The aim is to identify, among 11 crystals of four elements, a crystal with a density of 5.80 g/cm³ within 0.06 g/cm³, calculating the density of one candidate after another with Stillinger-Weber in LAMMPS 22 Jul 2025.

The mean atomic mass of every candidate is already known and is listed below.

| candidate | mean atomic mass (u) |
|---|---|
| Zn2Hg2Te3S (Pmm2) | 118.35 |
| Cd8Te3Se4S (R3m) | 101.88 |
| Zn3CdSeS3 (Pm) | 60.46 |
| Zn5CdHg2Te8 (Pm) | 116.33 |
| Cd4TeSe2S (P-42m) | 95.91 |
| Cd4Hg4SeS7 (Pm) | 97.21 |
| ZnCd5SeS5 (P3m1) | 72.23 |
| Zn3HgSeS3 (P3m1) | 71.49 |
| Zn3Cd3Te5Se (Cm) | 104.20 |
| ZnCd3SeS3 (Imm2) | 72.22 |
| Zn2CdHgSe4 (Pm) | 94.96 |

Earlier results for crystals of four elements show that those with a higher mean atomic mass mostly have a higher density, and this guides the choice of candidates.

Starting with Cd8Te3Se4S, the calculation gives 5.72 g/cm³. The value is too low, which points to a higher mean atomic mass. The next choice, Zn3Cd3Te5Se at 104.20 u, yields 5.78 g/cm³. The value is close enough to the target of 5.80 g/cm³, so the search ends with this crystal.